Sought is the pressure that brings the volume per atom of KNbO3 (R3m) to 12.653 Å³, to within 0.020 Å³, as calculated with PBEsol in Quantum ESPRESSO. Runs can be done only at 0, 2, 4 and 6 GPa.

Run one is made at 0 GPa and gives 12.820 Å³. Next step: 2 GPa, chosen because the value is too high and pressure lowers the volume per atom. This run gives 12.641 Å³. Here the result meets the target of 12.653 Å³ within the tolerance, and the search is finished. Between the runs, an interpolation gives about 1.87 GPa for exactly 12.653 Å³.